The question is which biaxial strain in the (0001) plane gives Ba3Sc2HfO9 (P-3m1) a strain normal to the plane of 0.96 %, within 0.09 %. It was answered by calculations with SevenNet-0 in SevenNet. Calculations are available only at the following settings: -1, -0.5, +0.5 and +1 %.

The search begins at −0.5 %, which gives 0.45 %. The value so far is too low. Since a crystal that is stretched in a plane usually gets thinner across it, the next setting to try is −1 %, which gives 0.91 %. The search is finished: the result lies within the tolerance, reached in two runs.